To see where the volume per atom of ZrTe2 (CdI2 type) comes to 29.148 Å³ within 0.090 Å³, I varied the biaxial strain in the (0001) plane and calculated each case with PBE+D3(BJ) in GPAW. Of all the settings, only 0, +1, +2 and +3 % are open to me for runs.

I started at 0 % and got 28.116 Å³.

The value so far was too low. Since stretching a crystal usually gives it more volume, I knew which side to go to, and the next run at +1 % gave 28.545 Å³.

A linear estimate from the two latest runs gives about +2.4 %. The nearest available setting is +2 %, and there the result was 28.981 Å³.

The direction was right but the step too small, so the next run was at +3 %, which gave 29.416 Å³.

I ended without a setting that works. +2 % and +3 % are adjacent settings whose results bracket 29.148 Å³, yet both miss the tolerance. +2 % comes closest at 28.981 Å³, and interpolating linearly puts the target near +2.4 %.